The question here is at which pressure the volume per atom of NiICl (R3m) reaches 21.41 Å³, within 0.10 Å³, and we answer it with PBE+D3(BJ) calculations in GPAW. Only the settings 0, 1, 2 and 4 GPa are available for runs, so the search is limited to these.

At 0 GPa, the first calculation yields 23.92 Å³. Our current value is too high. Physics points the way here: pressure lowers the volume per atom. Following that, we moved to 1 GPa and obtained 23.10 Å³. From a straight line through the previous two points, the target should lie at roughly 3.1 GPa. Running at the nearest setting, 4 GPa, gives 21.40 Å³. With that, the result sits within the tolerance of the target, and the search closes after three runs.